Calculations with MACE-MPA-0 in MACE 0.3.16 are used to find a suitable biaxial strain in the (110) plane for Ba6SiGeO10 (I-42m). The target is an in-plane stress of -0.635 GPa. The tolerance is 0.100 GPa. Calculations are restricted to the settings -1, -0.5, +0.5 and +1 %.

The first run is at +1 %. It gives 1.141 GPa. The value so far is too high. Since more stretching needs more tensile stress, the next setting is taken from the side this points to. That setting is -0.5 %. It gives -0.668 GPa. This meets the tolerance. The workflow ends the search.